Finding the pressure that gives WO3 (P6/mmm) its target volume per atom

We look for the pressure that gives WO3 (P6/mmm) a volume per atom of 14.60 Å³, to within 0.02 Å³, using LDA in the unnamed plane-wave code. The setup allows runs at 0, 1.5, 3 and 6 GPa and at no other settings.

The run at 0 GPa gives 14.71 Å³. So far the value is too high, and pressure lowers the volume per atom. This points to 3 GPa as the next setting. It gives 14.49 Å³.

We fit a straight line to the last two runs, which hits the target near 1.5 GPa. The run at 1.5 GPa, closest to that, gives 14.60 Å³. The value is close enough to 14.60 Å³, so the search closes after three runs.

Here are the runs from this entry, in the order they ran.

```
pressure (GPa)  volume per atom (Å³)
0                              14.71
3                              14.49
1.5                            14.60
```